## A crystal with a chosen maximum gap near the Fermi level among point defects in crystals that contain zinc

Using r2SCAN0 in the unnamed plane-wave code, the maximum gap near the Fermi level was calculated for one candidate at a time, to find which of 8 point defects in crystals that contain zinc reaches 4.0 eV, within 0.1 eV. The table lists the distance to the site's neighbours of the candidates, as obtained in earlier calculations.

```
candidate   crystal structure                      defect  mean distance to neighbours (Å)
InGaZnO4                  R3m  Fe-doped, cell of 49 atoms                            1.948
ZnCu2SiTe4              I-42m  Hg-doped, cell of 32 atoms                            2.798
ZnS                    P6_3mc  Hg-doped, cell of 32 atoms                            2.497
Cu2ZnSnS4                 I-4  Ru-doped, cell of 40 atoms                            2.339
ZnGeAs2                 I-42d  Nb-doped, cell of 40 atoms                            2.497
ZnGa2O4                spinel  Cd-doped, cell of 56 atoms                            2.099
ZnTe                   P6_422  Hg-doped, cell of 24 atoms                            2.822
ZnCdSi2As4                I-4  Au-doped, cell of 64 atoms                            2.527
```

Earlier data on point defects in crystals that contain zinc point the way here. Those with a larger distance to the site's neighbours mostly show a smaller maximum gap near the Fermi level. The search begins with Ru-doped Cu2ZnSnS4, which gives 1.8 eV. Below the target, so the search turns to a smaller distance to the site's neighbours. For Fe-doped InGaZnO4, with a distance to the site's neighbours of 1.948 Å, the result is 4.1 eV. So this is the crystal we were after, and no further candidates need checking.